Finding the biaxial strain in the (110) plane that gives BAs (zinc blende) a chosen maximum zone-centre phonon frequency without LO shift

My aim was to find the biaxial strain in the (110) plane for which the maximum zone-centre phonon frequency without LO shift of BAs (zinc blende) comes to 693.4 cm⁻¹ with an accuracy of 1.0 cm⁻¹. I did this with r2SCAN in VASP. Only -1, 0, +1 and +2 % could be used as settings in my runs.

At 0 %, where I began, the value came out as 699.2 cm⁻¹.

With the value too high and only one point so far, I needed a second run to see the trend. At +1 % I got 693.8 cm⁻¹. The result is within the tolerance, which ended the search after two runs.